The aim is the biaxial strain in the (100) plane at which the band gap of SnO (Pmn2_1) comes to 1.166 eV, within 0.005 eV. The runs use PBEsol+D3 in PySCF. All calculations use structures previously relaxed with r2SCAN+D3(BJ). The accessible settings are limited to -1.5, -1, -0.5 and 0 %.

A first calculation at -0.5 % returns 1.132 eV. Below the target, and with one run the way to go is unclear. The run at 0 % gives 1.164 eV. The result lies close enough to 1.166 eV, within the tolerance, and the search is complete.